We seek, among 16 crystals that contain aluminium, a crystal with a Young's modulus of 100.41 GPa to within 9.00 GPa. Each candidate is calculated in turn with PBEsol, using VASP.

As a starting point, the following table lists the mean nearest-neighbour distance for each candidate, as known from earlier calculations.

```
candidate     structure  mean nearest-neighbour distance (Å)
Al3Ag             P-6m2                               2.8041
NaLiAl2O4          C2/m                               1.9885
YScAl2N4           C2/m                               2.1086
Al3PtRu2           Cmmm                               2.5645
Al2InSbAs2         Imm2                               2.5246
AlIn2AsP2            Cm                               2.4568
Al3Pt             P-6m2                               2.6532
ZnAlPS              R3m                               2.3149
Zn2AlGa2InO8       C2/m                               1.9709
AlBP2             P-4m2                               2.1105
LiAlCd2Te4        I-42m                               2.6873
ScAl2Ag3O6         C2/m                               1.9773
Al4Sb3P            Pmm2                               2.5263
Sc2AlInO6            R3                               1.9766
Al2Ga2InP5         Imm2                               2.3827
Al3GaSb2As2       P-4m2                               2.5413
```

Earlier results for crystals that contain aluminium show that those with a larger mean nearest-neighbour distance mostly have a lower Young's modulus. This guides the choice among the candidates.

1. A first calculation, for Sc2AlInO6, gives 214.08 GPa.
2. As the last result is too high, we move to ZnAlPS, whose mean nearest-neighbour distance is larger at 2.3149 Å, and obtain 103.70 GPa.

With this value inside the tolerance, the crystal in question has been found.